Calculations with PBE+D4 in CP2K 2026.2, one candidate at a time, are used to find which of 9 crystals of space group R3m that contain sulfur has a density of 5.20 g/cm³, allowing 0.07 g/cm³.

The following table gives the known mean atomic mass for every candidate.

| candidate | mean atomic mass (u) |
|---|---|
| In4TeSeS2 | 91.2 |
| Al4TeSeS2 | 47.3 |
| BiSbS3 | 85.4 |
| Cd5Te4S | 110.5 |
| Cd5Se2S3 | 81.6 |
| Ga4TeSeS2 | 68.7 |
| MgZn3CdS5 | 49.3 |
| CdZnS2 | 60.5 |
| BiS3 | 76.3 |

The choice is guided by a trend seen in earlier results for crystals of space group R3m that contain sulfur: those with a higher mean atomic mass mostly have a higher density as well.

The calculation begins with Cd5Te4S and returns 5.57 g/cm³.

Being too high, the result points towards a lower mean atomic mass, so BiSbS3 is tried next. Its mean atomic mass is 85.4 u, and it yields 5.78 g/cm³.

Contrary to the rule of thumb, BiSbS3 lands further from the target, a reminder that the mean atomic mass does not tell the whole story. The search continues from here. Since the value is above the target, the search moves to a crystal with a lower mean atomic mass, namely BiS3 (76.3 u), which gives 5.25 g/cm³.

BiS3 delivers 5.25 g/cm³, within range of 5.20 g/cm³, which brings the search to an end.